**Which of the crystals of space group Immm has the wanted electronic permittivity**

Which of 9 crystals of space group Immm has an electronic permittivity of 3.522, within 0.100? The electronic permittivity is calculated with r2SCAN in the unnamed code, one candidate at a time. The following table shows the minimum direct gap of each candidate. These values come from earlier calculations.

```
candidate  minimum direct gap (eV)
Zr3SnO8                      3.216
YSc2In2N5                    1.572
Si3SnO8                      4.563
Ti3SnO8                      2.206
Hf3TiO8                      3.039
SrCa2O3                      3.377
Na2PtO2                      2.302
Ge3SnO8                      2.100
Hf3SnO8                      3.413
```

Among crystals of space group Immm, a larger minimum direct gap usually goes with a lower electronic permittivity. The search uses this as a guide.

The search opens with YSc2In2N5. Its electronic permittivity is 8.698.

That is too high, so the next candidate should have a larger minimum direct gap. The choice is Si3SnO8, whose minimum direct gap is 4.563 eV. It gives 3.479.

This crystal matches 3.522 closely enough. The search is over.